Here we search among crystals. There are 17 crystals of space group Cm to choose from. We want a volume per atom of 25.830 Å³ (within 0.600 Å³). Each calculation uses SIESTA with LDA and covers one candidate. The table below lists the mean atomic mass of each candidate. These values are already known.

\begin{tabular}{lr}
\hline
candidate & mean atomic mass (u) \\
\hline
TaNb3O10 & 44.26 \\
In2Cd3SnO8 & 58.11 \\
Ga4Bi2AsP & 100.34 \\
Mg3CuO4 & 25.06 \\
TaNbAl2O8 & 37.98 \\
Al2Ga2PN3 & 33.30 \\
TiMoCN & 42.46 \\
Al3GaIn2N6 & 38.70 \\
Si9SnC2 & 32.96 \\
Rb3Ge3I6Br2Cl & 95.40 \\
Al3GaB2N6 & 21.36 \\
In4SbPN2 & 80.00 \\
Mg3ZnO4 & 25.29 \\
Al3InSe4 & 63.96 \\
Zn3SeS2 & 56.54 \\
Y3Ga2In3N8 & 53.92 \\
ZnGe2SnN4 & 48.17 \\
\hline
\end{tabular}

For crystals of space group Cm, past results show a trend. When the mean atomic mass is higher, the volume per atom is mostly larger as well. We let this guide the search.

First up: TaNb3O10. We get a volume per atom of 13.515 Å³.

With the result below the target, the search moved to In4SbPN2, whose mean atomic mass is higher at 80.00 u, and obtained 21.636 Å³.

Fit a straight line to the last two points. The target falls at a mean atomic mass of roughly 98.46 u. We pick Ga4Bi2AsP (100.34 u), the nearest one left. We get 26.067 Å³.

This crystal meets the target, 25.830 Å³, and we stop after three runs.